For TaSiC2 (Pm), I determine with MACE-MPA-0 calculations in MACE 0.3.16 the biaxial strain in the (001) plane at which the in-plane stress comes to -2.959 GPa within 0.600 GPa. Calculations were feasible at -2, -1, +1 and +2 % and at no other setting.

A first calculation at +2 % results in 5.335 GPa. At this point my result was too high. It is known that more stretching needs more tensile stress, so the next setting I chose was +1 %, and it yielded 2.825 GPa. Drawing a straight line through the two most recent results, I place the target at about -1.3 %. The calculation at -1 %, the closest setting available, yields -3.090 GPa. This matches the target of -2.959 GPa within the tolerance, so I stopped the search after three runs.

The table below lists all runs described above, in the order in which I performed them.

```
strain (%)  in-plane stress (GPa)
2                           5.335
1                           2.825
-1                         -3.090
```